### Search over share of Pt replaced by Au for a target lattice parameter a in Pt (fcc)

At which share of Pt replaced by Au does the lattice parameter a of Pt (fcc) come to 4.03 Å, within 0.01 Å? The question was answered with PET-OMAD-S calculations carried out in UPET. Runs are available at 0, 37.5, 50 and 75 % and at no other settings, which means the setting in question can only be one of these.

At 0 %, the first value obtained is 3.91 Å. With the first run placed at an extreme setting and its result too low, the remaining choices all lay on one side of it. The search therefore continued with 50 %, and the result there was 3.99 Å. A linear estimate from the last two results places the target near 75 %. The closest setting available is 75 %, where the value is 4.03 Å. This satisfies the tolerance, and the search is complete.